### Finding the share of Ir replaced by Ag that gives Ir (fcc) the wanted distance to the site's neighbours

Using the unnamed code with PBEsol, I searched for the share of Ir replaced by Ag at which the distance to the site's neighbours of Ir (fcc) comes to 2.7556 Å, within 0.0020 Å. Calculations were possible at 0, 1.85, 3.7 and 6.25 %, and at no other settings.

First run at 0 %: 2.7083 Å. First run: an extreme setting, and the value is too low. There is nothing further out in that direction, so the search moves the other way. 1.85 % gives 2.7463 Å. The last step went the right way but not far enough, so next is 6.25 %, further on. It gives 2.7553 Å. That meets the target of 2.7556 Å within the tolerance. The search is finished.